Calculations with PET-OMAD-S in UPET determine the biaxial strain in the (001) plane that brings the strain normal to the plane of MgScGe2 (Amm2) to −0.452 % within 0.090 %. The available settings are limited to -1.6, -0.8, +0.8 and +1.6 %.

The first run, at −1.6 %, gives 0.841 %. As a crystal that is stretched in a plane usually gets thinner across it, a value that is too high points to +0.8 %. That run gives −0.440 %. The search is complete after two runs, as this result lies within tolerance.